### Pressure and the volume per atom of InP (Pm-3n)

For InP (Pm-3n), the pressure is varied until the volume per atom lies within 0.3 Å³ of 30.2 Å³. The volume per atom at each setting is calculated with PBE in the unnamed code. Runs are available only at -2, -1, 0, 0.7, 1.5, 3, 5 and 7.5 GPa.

The first run, at 0 GPa, gives 32.9 Å³. The current value is too high, and pressure lowers the volume per atom. This points to 1.5 GPa as the next setting. It gives 31.9 Å³. A straight line through the last two runs reaches the target at about 4.05 GPa. The nearest available setting, 5 GPa, gives 30.1 Å³. This is within the tolerance, and the search ends.